We ask at which pressure the band gap of H5C9SClO (P-1) reaches 1.86 eV within 0.01 eV, and answer this with HSE06+D3 calculations in VASP. We compute this quantity only at 0, 1, 2, 3 and 4 GPa.

The first run, at 0 GPa, gives 2.07 eV. Because the first run sits at an extreme setting and its value exceeds the target, every remaining candidate lies on one side. The next run uses 1 GPa and yields 2.00 eV. The straight line through the two most recent points crosses the target at roughly 3.0 GPa. Running at 3 GPa, as close as the settings allow, gives 1.89 eV. A linear estimate from the last two runs puts the target near 3.5 GPa, so we run at 4 GPa, the closest available setting, and obtain 1.86 eV. With this value inside the tolerance around the target of 1.86 eV, the search concludes.